Looking through crystals that contain nitrogen for a given band gap

Among 9 crystals that contain nitrogen, one is sought whose band gap is 1.7 eV within 0.2 eV. Calculations with HSE06 in VASP are run on one candidate after another. The crystal structures were relaxed beforehand with PBEsol.

The candidates and their known mean atomic mass are as follows.

```
candidate  structure  mean atomic mass (u)
ScAlN2        P4/mmm                  25.0
AlGaInN3        P2_1                  42.3
Sr3BiN         Pm-3m                  97.2
TiMoN2          P3m1                  43.0
AlGaIn2N4         Cm                  47.8
Sc2InN3        P-3m1                  41.1
Cd3N           P-6m2                  87.8
GdCN2F          Cmcm                  43.3
AlN         wurtzite                  20.5
```

Among crystals that contain nitrogen, a higher mean atomic mass has mostly gone with a smaller band gap in earlier results. That guides the choice here. For Sr3BiN, the first candidate, the calculation gives 0.9 eV. The result is too low. We move to Cd3N, whose mean atomic mass is lower at 87.8 u, and get 0.0 eV. This time the mean atomic mass misled, and the result for Cd3N moved away from the target. The search goes on. Since the result is too low, we turn to AlGaIn2N4, which has a lower mean atomic mass (47.8 u). It gives 1.6 eV. This crystal meets the target, and we stop.